The question was at which pressure the lattice parameter c of SrRuO3 (Cmcm) reached 7.3534 Å, within 0.0060 Å. We answered it with PBEsol calculations in VASP 6.6.1. The available settings were 0, 5, 10 and 20 GPa. No others could be used.

The first run was at 0 GPa. It gave 7.3999 Å. We had a value that was too high. The physics was clear: pressure usually shortens the lattice parameters. So 10 GPa came next. Its result was 7.3239 Å.

A straight line through the last two runs reached the target at about 6.1 GPa. The nearest available setting was 5 GPa. It gave 7.3574 Å. This was within the tolerance. The search stopped.